Target: a minimum direct gap of 1.427 eV for AlCuTe2 (I-42d), to within 0.010 eV. Variable: biaxial strain in the (001) plane. Calculations: TM, VASP. All structures had been relaxed with HSE06 before these calculations. Calculations are available only at -3, -1.5, 0, +1.5 and +3 %.

Run 1: -1.5 %, result 1.517 eV.
Above target, direction unknown. A second run at -3 % gives 1.532 eV.
Wrong direction. Reversing to 0 % yields 1.421 eV.
This is within the tolerance of the target, and the search ends.
Exactly 1.427 eV corresponds, by interpolation between the runs, to about -0.09 %.

The following table lists all runs, ordered by time of execution.

```
strain (%)	minimum direct gap (eV)
-1.5	1.517
-3	1.532
0	1.421
```